The aim is to find the share of Ba replaced by Sr at which Ba2HgBi2 (Ibam) has a lattice parameter b of 14.5566 Å, to within 0.0300 Å. I use PBE+D3 in CP2K. Available settings: 0, 25, 50, 75 and 100 %. Calculations at other settings are not possible.

I start at 0 % and obtain 14.7100 Å. My first run used the setting at one end of the range, and its result came out too high. That leaves only settings on one side, so I ran 50 % next, which gives 14.3568 Å. From a straight line through the last two points, the target lies at roughly 22 %. I use 25 % and get 14.5434 Å. This meets the target within the tolerance, which ends the search after three runs.